**A search among crystals that contain strontium for a given formation energy**

The search covers 10 crystals that contain strontium, with a formation energy of -2.879 eV/atom, within 0.100 eV/atom, as the aim. One candidate at a time is calculated with MACE-MPA-0 in MACE 0.3.16. For each candidate the volume per atom is known from earlier calculations and appears in the following table.

| candidate | volume per atom (Å³) |
|---|---|
| SrCaZrTiO6 (I-4) | 12.9 |
| SrLu2SnO6 (R32) | 14.8 |
| Sr4AuPt3As4 (P6_3/mmc) | 24.3 |
| SrSc2HfO6 (R32) | 12.9 |
| SrPbO2 (P-3m1) | 17.9 |
| Sr6SiGeO2 (Pmma) | 25.7 |
| SrSnN2 (P4/nmm) | 16.9 |
| BaSrAlGa7 (Cm) | 22.5 |
| Sr2ZrTiO6 (Amm2) | 13.6 |
| SrZrAl2O6 (R32) | 10.5 |

Since earlier results for crystals that contain strontium mostly pair a larger volume per atom with a higher formation energy, the search is steered accordingly.

The search starts with BaSrAlGa7, which gives -0.427 eV/atom.

Since the result is too high, SrCaZrTiO6 is taken next, with its smaller volume per atom of 12.9 Å³. It gives -3.315 eV/atom.

A straight line through the last two results puts the target at a volume per atom of about 14.3 Å³. Of the crystals left, SrLu2SnO6 comes nearest, at 14.8 Å³, and gives -2.844 eV/atom.

This is the crystal in question, and no further candidates need be examined.